Which of the crystals that contain aluminium has the wanted elastic constant C12

Which of 11 crystals that contain aluminium has an elastic constant C12 of 133 GPa, within 5 GPa? The elastic constant C12 is calculated for one candidate at a time, with MACE-MPA-0+D3(BJ) in MACE 0.3.16. Each candidate has a known mean nearest-neighbour distance. These values come from earlier calculations and are listed below.

| candidate | mean nearest-neighbour distance (Å) |
|---|---|
| ScAl5N6 (R32) | 1.909 |
| ScAlGa2O6 (R3) | 1.923 |
| Al4Se3S (P3m1) | 2.411 |
| AlAgSe2 (I-42d) | 2.461 |
| Sc2Al2InN5 (I4/mmm) | 2.015 |
| AlInCu2O4 (P-3m1) | 1.905 |
| AlIn2AsP2 (P3m1) | 2.495 |
| Sc4Al2GaInO12 (R3) | 1.961 |
| BaZrAl2O6 (P4/mmm) | 2.007 |
| MgAl4CdO8 (F-43m) | 1.943 |
| Al2SeS (R3m) | 2.382 |

For crystals that contain aluminium, earlier results help. When the mean nearest-neighbour distance is larger, the elastic constant C12 is mostly lower. The choice follows this trend. We start with BaZrAl2O6. The result is 155 GPa. The value is above the target. Next is Al2SeS, with a larger mean nearest-neighbour distance of 2.382 Å. It gives 32 GPa. Next comes a linear estimate: a mean nearest-neighbour distance of about 2.074 Å. That points to Sc2Al2InN5, whose mean nearest-neighbour distance is 2.015 Å. It gives 90 GPa. Summary of the search: three runs in total, and no crystal found. Judging by the results and the guiding rule, the wanted mean nearest-neighbour distance lies between 2.007 Å and 2.015 Å. No untried candidate has a value in this interval. Nearest was BaZrAl2O6, with 155 GPa.